## Screening crystals of space group Im-3m for a target volume per atom

The aim is to find, among 12 crystals of space group Im-3m, one with a volume per atom of 20.3 Å³, to within 1.0 Å³. The volume per atom is calculated with PBE in VASP 6.6.1, one candidate at a time.

Known values of mean atomic mass for all candidates are as follows.

| candidate | mean atomic mass (u) |
|---|---|
| SbS3 | 54.48 |
| Rb4O | 71.57 |
| K4Sn | 55.02 |
| Ga3Sb | 82.73 |
| YAs4 | 77.72 |
| ZrB3As4 | 52.92 |
| Hg5O3 | 131.37 |
| Si3As | 39.79 |
| Ga4ICl3 | 64.02 |
| CdC4 | 32.09 |
| BeH4 | 2.61 |
| HgSi4 | 62.59 |

The choice is guided by earlier results for crystals of space group Im-3m: where the mean atomic mass is higher, the volume per atom is mostly larger too.

Starting with K4Sn, the calculated volume per atom is 60.8 Å³. Above target. Next is CdC4, whose mean atomic mass is lower, at 32.09 u. It returns 13.2 Å³. A straight line through the last two results puts the target at a mean atomic mass of about 35.51 u. Of those left, Si3As comes nearest (39.79 u) and gives 17.1 Å³. That is too low. The next candidate has a higher mean atomic mass: ZrB3As4 (52.92 u), which gives 14.9 Å³. Contrary to the rule of thumb, the result for ZrB3As4 moves away from the target, so the mean atomic mass is only a rough guide. The search continues. As the value is below the target, SbS3 is chosen next for its higher mean atomic mass of 54.48 u. It yields 20.8 Å³. The result is close enough to the target, and the search among crystals stops here.